Which of 10 crystals that contain lithium has a minimum optical phonon frequency of 101 cm⁻¹, within 10 cm⁻¹? The minimum optical phonon frequency is calculated with PBE+D3 in SIESTA, one candidate at a time. The volume per atom of each candidate is known from earlier calculations:

| candidate | structure | volume per atom (Å³) |
|---|---|---|
| LiAgO | I4/mmm | 13.332 |
| Li4PH | I4_1/a | 13.619 |
| LiZnN | half-Heusler | 9.646 |
| LiBiO3 | R-3 | 12.847 |
| LiInO2 | I4_1/amd | 11.228 |
| LiSbSe2 | P4/nmm | 24.225 |
| Li2O | antifluorite | 8.103 |
| Li4AsH | I4_1/a | 14.432 |
| LiAgCl2 | R-3m | 19.243 |
| Li2Ag2TeSe | P4mm | 19.954 |

Previous results for crystals that contain lithium suggest a link: a larger volume per atom mostly comes with a lower minimum optical phonon frequency. The choice of candidates follows this. The first calculation, for Li2Ag2TeSe, gives 53 cm⁻¹. That is too low, so the next candidate has a smaller volume per atom: LiAgCl2, with 19.243 Å³. It gives 72 cm⁻¹. The value lies below the target, so the next candidate needs a smaller volume per atom. Li4AsH, with 14.432 Å³, gives 68 cm⁻¹. Contrary to the rule of thumb, Li4AsH takes the value away from the target. So the volume per atom does not settle everything. The search proceeds. Since the value is too low, LiAgO is chosen next for its smaller volume per atom, 13.332 Å³. It gives 54 cm⁻¹. The result for LiAgO moved away from the target, against the rule of thumb. So the volume per atom is not all that counts. The search goes on. Since the value is too low, LiInO2 is chosen next for its smaller volume per atom, 11.228 Å³. It gives 103 cm⁻¹. That settles it: this is the crystal that was looked for.